At which pressure does the lattice parameter c of ZrHfSiO6 (P2) equal 5.709 Å, within 0.003 Å? Calculations with PBEsol in VASP settle it. Only 0, 0.5, 1, 1.5 and 2 GPa can be used. Other settings are not available for runs.

A first calculation at 1.5 GPa gives 5.694 Å. The value so far is too low. It is known that pressure usually shortens the lattice parameters. The next setting is therefore 0.5 GPa. It gives 5.720 Å. The last two runs define a straight line. It meets the target near 0.92 GPa. The run is made at 1 GPa, the nearest setting, and gives 5.707 Å. The target is met. The search ends here, after three runs.